Finding a wanted formation energy among crystals that contain magnesium

Among 12 crystals that contain magnesium, we look for a formation energy of −1.2085 eV/atom, with a tolerance of 0.0600 eV/atom. The formation energy is calculated with PBE in VASP 6.6.1, one crystal after another. Here are the volumes per atom of the candidates, from calculations done before.

```
candidate            volume per atom (Å³)
Mg3Se2S (Imm2)                       25.5
MgCd2GeO4 (Amm2)                     14.6
MgFeO2 (P4/mmm)                      10.2
MgCo6P4 (P-6m2)                      11.4
MgZnCd2Te3Se (Pmm2)                  32.3
MgZn3O4 (Cm)                         12.3
Mg6SiGe2 (Immm)                      21.8
Mg3AlBS6 (Pmn2_1)                    19.8
MgAuP (Pnma)                         17.9
Mg3ZnO4 (R3m)                         9.8
MgTeO (R3)                           17.5
MgMnPt4 (I4/mcm)                     16.2
```

Earlier results for crystals that contain magnesium show that those with a larger volume per atom mostly have a higher formation energy. This guides the choice of candidates.

1. For MgCd2GeO4, the first candidate, the formation energy is −1.3181 eV/atom.
2. Too low, so we pick a larger volume per atom. For MgTeO, with 17.5 Å³, we get −1.2499 eV/atom.

This crystal meets the target of −1.2085 eV/atom, so the search stops after two runs.